# Mean nearest-neighbour distance across crystals that contain aluminium

Question: which of 15 crystals that contain aluminium has a mean nearest-neighbour distance of 2.0196 Å, within 0.0300 Å? We calculate the mean nearest-neighbour distance one candidate at a time, using SevenNet-l3i5+D3(BJ) in SevenNet 0.13.0. The table below gives the known mean atomic mass of each candidate.

```
candidate       structure  mean atomic mass (u)
AlGaInN3             Imm2                  42.3
AlSb             wurtzite                  74.4
AlGa10InAs2P10         P1                  54.1
AlIn2Sb2As           P3m1                  95.8
AlGaO3               C2/m                  28.9
AlInSbP              Pmm2                  73.6
ScAlGa2N4           P-42m                  33.4
Sc4AlN5              C2/m                  27.7
Sc2AlGaO6           P-6m2                  28.3
BaAl2PbO6             R32                  49.4
AlInAs2             P-4m2                  72.9
AlInP2                R3m                  50.9
Al4GaAsP4             I-4                  37.6
AlAsO4             P3_121                  27.7
La4Lu2ScAlO12          Cm                  58.5
```

Earlier results for crystals that contain aluminium show a trend. Those with a higher mean atomic mass mostly have a larger mean nearest-neighbour distance. We use this to guide the choice.

1. Candidate 1 is AlSb. It gives 2.6607 Å.
2. The result is above the target. The next candidate should have a lower mean atomic mass. We take AlGaO3, whose mean atomic mass is 28.9 u, and get 1.8115 Å.
3. A straight line through the last two points hits the target near a mean atomic mass of 40.0 u. The best remaining match is AlGaInN3, at 42.3 u. Its result is 1.9690 Å.
4. A straight line through the last two results puts the target at a mean atomic mass of about 46.6 u. Of the remaining candidates, BaAl2PbO6 comes nearest (49.4 u). It gives 2.0308 Å.

This is the crystal the search was after. It took four runs to find it.